This search goes through 10 crystals of two elements to find one with an effective hole mass of 1.949 mₑ, within 0.100 mₑ. Candidates are calculated one by one with WC, using Quantum ESPRESSO.

Before choosing, we collect what is already known. Earlier calculations provide the minimum direct gap for each candidate:

| candidate | minimum direct gap (eV) |
|---|---|
| KI (rock salt) | 3.87 |
| SiO2 (Ama2) | 5.75 |
| CdSe (zinc blende) | 0.41 |
| CdF2 (fluorite) | 3.34 |
| SrF2 (fluorite) | 7.07 |
| Ba2S3 (I4_1md) | 1.44 |
| NaN3 (R-3m) | 4.45 |
| CdTe (zinc blende) | 0.61 |
| SrTe (rock salt) | 2.34 |
| MgSe (zinc blende) | 2.49 |

Earlier results for crystals of two elements show that those with a larger minimum direct gap mostly have a larger effective hole mass. This rule guides the choice of the next candidate.

1. Starting with CdSe, we obtain 0.116 mₑ.
2. Too low. Following the rule of thumb, we pick KI, with a larger minimum direct gap of 3.87 eV. The result is 0.996 mₑ.
3. This is too low, so the next candidate should have a larger minimum direct gap. We take NaN3, whose minimum direct gap is 4.45 eV. It gives 2.277 mₑ.

No crystal was found. To see why the search stops, compare two facts. First, the results so far and the search rule require a minimum direct gap between 3.87 eV and 4.45 eV. Second, none of the candidates not yet tried lies in that range. The result nearest to the range was 2.277 mₑ, for NaN3.